To establish the share of Pd replaced by Au at which the formation energy of Cu2AgPd3Sn2 (Pm) equaled -0.1122 eV/atom to within 0.0100 eV/atom, a series of PBE calculations was run in GPAW. Only the settings 0, 33.3, 66.7 and 100 % were available for the calculations.

The starting point was 0 %, with a result of -0.2537 eV/atom.

Since the opening run at an outermost setting fell short of the target, the search continued on the one remaining side, with 33.3 %, which yielded -0.1776 eV/atom.

A linear estimate based on the last two runs gave about 62 %, and the next calculation was made at the nearest setting, 66.7 %. It gave -0.1181 eV/atom.

This met the target of -0.1122 eV/atom within the tolerance, completing the search after three runs.

The following table records every run described above, in chronological order.

| share replaced (%) | formation energy (eV/atom) |
|---|---|
| 0 | -0.2537 |
| 33.3 | -0.1776 |
| 66.7 | -0.1181 |